**Finding the biaxial strain in the (11-20) plane that gives SiO2 (P3_221) a chosen density**

At which biaxial strain in the (11-20) plane does the density of SiO2 (P3_221) come to 2.697 g/cm³, within 0.007 g/cm³? Calculations with PET-MAD-S 1.6 in UPET answer this. Runs are available only at the following settings: -1.5, -0.75, 0, +0.75 and +1.5 %.

Starting at 0 %, the calculation gives 2.628 g/cm³. Going to -1.5 % is the natural next step, because the value is too low and stretching a crystal usually lowers its density. The run at -1.5 % gives 2.694 g/cm³. That falls within the tolerance, which completes the search in two runs.